The question here is which of 9 bismuth-doped crystals that contain sulfur has a substitution energy of 2.108 eV, within 0.050 eV. We calculate the substitution energy for one candidate at a time, using PBE+D3(BJ) in VASP 6.6.1. The candidates and their change in volume per atom, as known from earlier calculations, are these:

```
candidate  crystal structure                      defect  change in volume (%)
Sn4SeS7                   Pm  Bi-doped, cell of 24 atoms                 1.208
ZrSn2Se5S               P3m1  Bi-doped, cell of 36 atoms                 0.976
TaS2                P6_3/mmc  Bi-doped, cell of 24 atoms                 2.150
TaMoS4                 P-3m1  Bi-doped, cell of 36 atoms                 0.782
In4TeSeS2               P3m1  Bi-doped, cell of 32 atoms                -0.341
TiSnTe2S2               P3m1  Bi-doped, cell of 24 atoms                 1.554
TaNbSe3S                P3m1  Bi-doped, cell of 36 atoms                 0.308
Mo4SeS7                   Pm  Bi-doped, cell of 24 atoms                 5.001
WMoSeS3                 P3m1  Bi-doped, cell of 24 atoms                 2.047
```

To choose among the candidates, we relied on a trend seen in earlier results for bismuth-doped crystals that contain sulfur: a larger change in volume per atom mostly comes with a higher substitution energy.

We start with Bi-doped Mo4SeS7, which gives 6.063 eV. To bring the value down, we take Bi-doped Sn4SeS7, which has a smaller change in volume per atom (1.208 %). This gives 1.228 eV. A linear estimate from the last two results gives a change in volume per atom of about 1.898 %. The closest remaining candidate is Bi-doped WMoSeS3, at 2.047 %. It gives 2.102 eV. Since this crystal meets the target, we stop here.